### Adjusting biaxial strain in the (001) plane to reach a set in-plane stress for AlCo (CsCl type)

Calculations with PBE in VASP 6.6.1 serve to determine the biaxial strain in the (001) plane at which AlCo (CsCl type) reaches an in-plane stress of 6.236 GPa, within 0.600 GPa. The accessible settings are limited to -2, -1, +1 and +2 %, and no intermediate values can be run.

At +1 %, the first run gives 3.125 GPa. At this stage the value is too low. Given that more stretching needs more tensile stress, +2 % is the setting to try next, and it gives 6.130 GPa. That result lies within the tolerance, so the search stops here after two runs.